Which of 13 crystals of two elements has an electron mean free path at 300 K of 16.22 nm, within 1.00 nm? The electron mean free path at 300 K is calculated with r2SCAN in the unnamed plane-wave code, one candidate at a time. The table below lists the Fermi velocity for each candidate, taken from earlier calculations.

| candidate | structure | mean Fermi velocity (×10⁵ m/s) |
|---|---|---|
| Nb2W | I4/mmm | 5.376 |
| CdPt | P4/mmm | 10.664 |
| TiAl | NiAs type | 3.236 |
| Ag3Au | I4/mmm | 13.293 |
| MoGe | WC type | 4.338 |
| Cu3Sn | I4/mmm | 10.340 |
| NiTe2 | CdI2 type | 5.503 |
| Al2Ir | P4/mmm | 9.724 |
| PtRu | P4/nmm | 5.652 |
| NiIr | R-3m | 4.007 |
| RhRu3 | P-6m2 | 5.677 |
| AlRu | NiAs type | 6.621 |
| MoP | WC type | 6.392 |

For crystals of two elements, previous results indicate that the electron mean free path at 300 K is mostly longer where the Fermi velocity is higher. Candidates are chosen accordingly.

Starting with CdPt, the result is 32.78 nm. The result exceeds the target, so the search turns to a lower Fermi velocity. With RhRu3, whose Fermi velocity is 5.677 ×10⁵ m/s, the value is 7.33 nm. The last two results, joined by a straight line, point to a Fermi velocity near 7.419 ×10⁵ m/s. The closest remaining candidate, AlRu (6.621 ×10⁵ m/s), gives 16.47 nm. This lies within the tolerance of the target, and the crystal is the one looked for. The search ends after three runs.